The task is to tune the biaxial strain in the (001) plane for Na2GeO3 (Cmc2_1) until its band gap is 2.970 eV, give or take 0.004 eV. Each run is a PBEsol calculation in Quantum ESPRESSO 7.5. The available settings are 0, +0.75, +1.5 and +2.25 %. No other values can be run.

We start at +0.75 %. The result is 3.024 eV.
That is above the target. A single run cannot tell the direction, so we also try +1.5 %. It gives 2.997 eV.
Draw a straight line through the last two points. It hits the target near +2.25 %. The next run is at +2.25 % and gives 2.969 eV.
The result lies within the tolerance, so the search is over.